We want the biaxial strain in the (001) plane at which ScAs (rock salt) has a volume per atom of 20.050 Å³, give or take 0.080 Å³. The runs below use r2SCAN in the unnamed plane-wave code. The settings available are -2.4, -1.2, 0, +1.2 and +2.4 %. No other values can be run.

The run at 0 % is the starting point, and it yields 20.508 Å³. The value so far is too high. Since stretching a crystal usually gives it more volume, the next setting to try is -2.4 %, and that gives 19.705 Å³. A linear estimate from the last two runs says about -1.4 %. So the next run is at -1.2 %, the nearest available, giving 20.105 Å³. That meets the target within the tolerance, and the search ends here.